### Tuning the volume per atom of TaFeSb (half-Heusler) by share of Sb replaced by Bi

The aim is to determine at which share of Sb replaced by Bi the volume per atom of TaFeSb (half-Heusler) reaches 17.50 Å³, within 0.05 Å³. This is addressed with calculations at the PBEsol level in VASP. Calculations are available only at 0, 25, 50, 75 and 100 %.

The search begins at 25 %, where the result is 17.26 Å³.

Since the result falls short of the target and the direction of the dependence is not yet known, a further run follows at 50 %. The result there is 17.53 Å³.

This lies within the tolerance, and no further runs are required.